Which of 14 crystals that contain copper has a density of 5.5 g/cm³ within 0.3 g/cm³? Density is calculated one candidate at a time with PET-OMat-S in UPET. Each candidate with its mean atomic mass, known beforehand:

```
candidate	structure	mean atomic mass (u)
Cu3Pt	I4/mmm	96.43
In2CuAgSe4	Ama2	89.62
MgCd3Cu2O6	P31m	48.72
Hf2NiCu	Amm2	119.80
Cu2SnSb	P-6m2	91.89
Ni3Cu	R-3m	59.91
Cu5AuSn6	P-3m1	102.25
Cu2S	antifluorite	53.05
Li2CuO2	Immm	21.88
TiCuAg	P3m1	73.09
CdCu3O4	Pm	45.88
Co2Cu2N	P4/mmm	51.79
NiCu3Pt	P3m1	88.88
MgCuO2	P3m1	29.96
```

In earlier results for crystals that contain copper, mean atomic masses and densities mostly rise together: a higher mean atomic mass usually means a higher density. This guides the choice.

1. Hf2NiCu first. Its density comes out as 12.0 g/cm³.
2. The result is too high, which points to a lower mean atomic mass. The next candidate is therefore MgCd3Cu2O6, with a mean atomic mass of 48.72 u, and it gives 5.6 g/cm³.

Close enough to 5.5 g/cm³, so this is the crystal sought.